### Finding the thickness of a film with (100) faces that gives Li2ScInO4 (I-4m2) its target minimum direct gap

This search fixes the thickness of a film with (100) faces for which Li2ScInO4 (I-4m2) reaches a minimum direct gap of 2.948 eV, give or take 0.003 eV. Calculations: PBEsol, VASP 6.6.1. We can run the calculations only at 4.2, 6.4, 8.5 and 10.6 Å.

We begin with 4.2 Å, which yields 2.722 eV. The first run uses a setting at the edge of the range and falls short. With settings left on one side only, the search moves to 6.4 Å, which yields 2.922 eV. We continue in the same direction, to 8.5 Å, since the last step falls short. Result: 2.949 eV. This meets the target of 2.948 eV, so no further runs are needed.